One at a time, candidates from 10 films that contain zinc are calculated with PBE+D3 in SIESTA until one shows an electron affinity of 3.368 eV, within 0.050 eV. Before these calculations, the structures were relaxed with PBE. The band gap of every candidate is known from previous calculations and is collected in the following table.

| candidate | crystal structure | film | band gap (eV) |
|---|---|---|---|
| ZnCdHgS3(010) | Cm | 6.1 Å | 1.827 |
| Zn4CdSe4S(100) | Imm2 | 8.2 Å | 2.047 |
| Zn2Cd3TeSe4(010) | Cm | 6.5 Å | 1.771 |
| InGaZnO4(11-20) | R3m | 5.0 Å | 1.130 |
| Zn2TeS(11-20) | R3m | 6.2 Å | 2.198 |
| ZnCd2Te3(100) | I-4m2 | 6.9 Å | 1.642 |
| ZnGeN2(100) | Pna2_1 | 8.3 Å | 1.167 |
| ZnGeP2(110) | I-42d | 7.8 Å | 0.720 |
| ZnHgTeS(11-20) | R3m | 6.5 Å | 1.444 |
| MgZnO2(11-20) | P3m1 | 9.9 Å | 2.131 |

Earlier results for films that contain zinc show that those with a larger band gap mostly have a smaller electron affinity. This relation guides the choice among the candidates.

For ZnHgTeS(11-20), the first candidate, the calculated electron affinity is 3.896 eV. Since the value is too high, Zn4CdSe4S(100) is chosen next for its larger band gap of 2.047 eV. It yields 3.847 eV. Too high a result calls for a larger band gap. The choice falls on Zn2TeS(11-20), whose band gap is 2.198 eV, and it gives 3.231 eV. A linear estimate from the last two results places the target near a band gap of 2.164 eV. The closest remaining candidate is MgZnO2(11-20), at 2.131 eV, which yields 3.358 eV. The result agrees with 3.368 eV within the tolerance, which identifies this crystal as the one sought.